**Screening films with (11-20) faces by electron affinity**

This search asks which of 14 films with (11-20) faces has an electron affinity of 3.478 eV to within 0.090 eV. Candidates are calculated one by one with PBEsol, using VASP 6.6.1. The crystal structures were relaxed beforehand with PBE.

The band gap of each candidate is known from previous calculations and is given in the table.

```
candidate          crystal structure             film  band gap (eV)
InN(11-20)                  wurtzite            3.6 Å            1.1
Na3ICl2(11-20)                 P-3m1            8.5 Å            3.4
LaLuO3(11-20)                   P3m1            7.5 Å            2.9
Si2GeSn(11-20)                   R3m  8.2 Å, H-capped            1.0
ZnTe(11-20)                 wurtzite            8.7 Å            2.0
KYS2(11-20)                     R-3m            6.1 Å            1.8
Si2GeC(11-20)                    R3m            3.4 Å            0.6
BN(11-20)                   wurtzite           12.8 Å            4.0
Ba2ScTaS6(11-20)                 R-3           14.1 Å            0.9
Al2CS(11-20)                     R3m            3.5 Å            1.8
AlGaSbAs(11-20)                 P3m1            8.4 Å            1.0
AlGa2SbAs2(11-20)               P3m1            8.4 Å            0.9
AlInP2(11-20)                    R3m            8.1 Å            1.4
Cd2TeSe(11-20)                   R3m            9.1 Å            1.3
```

The choice is guided by a trend seen in earlier results for films with (11-20) faces: a larger band gap mostly means a smaller electron affinity.

For Na3ICl2(11-20), the first candidate, the electron affinity is 2.303 eV. The result is below the target. Next is ZnTe(11-20), with a smaller band gap of 2.0 eV, which gives 3.444 eV. This is the crystal we were after, which ends the search after two runs.